Tuning the volume per atom of CaIn2Si2 (P4mm) by strain along [001] under uniaxial stress

Target: volume per atom of CaIn2Si2 (P4mm) equal to 27.19 Å³, tolerance 0.02 Å³. Variable: strain along [001] under uniaxial stress. Method: PBEsol. Program: VASP 6.6.1. Runs are available only at the following settings: 0, +0.5, +1 and +1.5 %.

Starting at +1 %, the result is 27.34 Å³. As stretching a crystal usually gives it more volume, a value that is too high indicates on which side to continue. The next run uses 0 % and yields 27.16 Å³. A setting between 0 % and +1 % is required, so the next run is at +0.5 %. The value obtained is 27.25 Å³. The search ends without a setting that satisfies the tolerance. Adjacent settings 0 % and +0.5 % bracket the target of 27.19 Å³, but both miss it by more than the tolerance. 0 % comes closest, with 27.16 Å³. By linear interpolation, the target would be reached at about +0.17 %.